## Search for a target minimum direct gap in a set of crystals of two elements

This brief records a search among 10 crystals of two elements for a minimum direct gap of 3.93 eV (tolerance 0.10 eV). Each candidate is calculated in turn with FLEUR at the PW91 level. All calculations start from geometries previously relaxed with PBE. The candidates and their mean atomic mass, which is already known, are given below.

| candidate | mean atomic mass (u) |
|---|---|
| PbTe (rock salt) | 167 |
| ZnSe (zinc blende) | 72 |
| PbS (rock salt) | 120 |
| GeO2 (P3_121) | 35 |
| BP (zinc blende) | 21 |
| SiC (wurtzite) | 20 |
| HfO2 (P4_2/mnm) | 70 |
| PbF2 (fluorite) | 82 |
| Li3Sb (P6_3/mmc) | 36 |
| CaF2 (fluorite) | 26 |

Among crystals of two elements, a higher mean atomic mass has in earlier results mostly gone together with a smaller minimum direct gap. The search makes use of this tendency. Calculation begins with Li3Sb, which gives 1.84 eV. Since the value falls short of the target, the next candidate has a lower mean atomic mass. This is BP (21 u), which yields 3.42 eV. Being too low, the last result points to a lower mean atomic mass. SiC, with 20 u, is calculated next and gives 3.97 eV. This is the crystal that was sought, and the search ends here.